The task was to find the pressure that brought the lattice parameter a of Al5Cu4Ag3 (Cmm2) to 4.9227 Å, within 0.0100 Å. Calculations were done with EAM in LAMMPS. Runs were possible only at 0, 5, 10 and 20 GPa.

Starting at 0 GPa, we obtained 4.9534 Å. So far the value had been too high. As pressure usually shortens the lattice parameters, the search continued at 5 GPa, where the result was 4.8839 Å. No available setting reached the target of 4.9227 Å within the tolerance. It lay between the results for the neighbouring settings 0 GPa and 5 GPa, of which 0 GPa was closer at 4.9534 Å. Drawing a straight line between the two gave about 2.2 GPa.